Screening crystals that contain oxygen by effective electron mass

The search covers 12 crystals that contain oxygen. The goal is an effective electron mass within 0.040 mₑ of 1.131 mₑ, computed with MS2 in VASP 6.6.1 for one candidate after another.

The minimum direct gap of every candidate is known from earlier calculations and listed below.

| candidate | minimum direct gap (eV) |
|---|---|
| BaCaZr2O6 (I-42m) | 4.04 |
| CsLuC2O6 (C2/c) | 5.15 |
| KAs4ClO6 (P6/mmm) | 3.75 |
| LaLuO3 (R-3c) | 4.18 |
| Ge3SnO8 (Immm) | 1.44 |
| BaSn2PbO6 (P4/mmm) | 2.42 |
| Si2GeO6 (C2) | 5.15 |
| LuYAl2O6 (R32) | 5.69 |
| MgSiO3 (Imm2) | 5.14 |
| CaSn2PbO6 (P4/mmm) | 3.13 |
| HfGeO4 (I-4m2) | 3.61 |
| Ba2ZrHfO6 (Fm-3m) | 3.63 |

Earlier calculations on crystals that contain oxygen show minimum direct gaps and effective electron masses rising mostly together: a larger minimum direct gap tends to come with a larger effective electron mass. The search relies on this.

The first calculation, for BaCaZr2O6, gives an effective electron mass of 0.968 mₑ. The value is too low. Moving to a larger minimum direct gap, we take MgSiO3, whose minimum direct gap is 5.14 eV, and obtain 0.372 mₑ. The rule of thumb fails for MgSiO3, whose result is further from the target. Since the minimum direct gap does not tell the whole story, the search continues. Since the value falls short of the target, we pick CsLuC2O6, with a larger minimum direct gap of 5.15 eV. Its result is 1.066 mₑ. The result lies below the target. A crystal with a larger minimum direct gap comes next, LuYAl2O6 (5.69 eV), and gives 1.127 mₑ. That matches the target of 1.131 mₑ, and the search among the crystals stops here.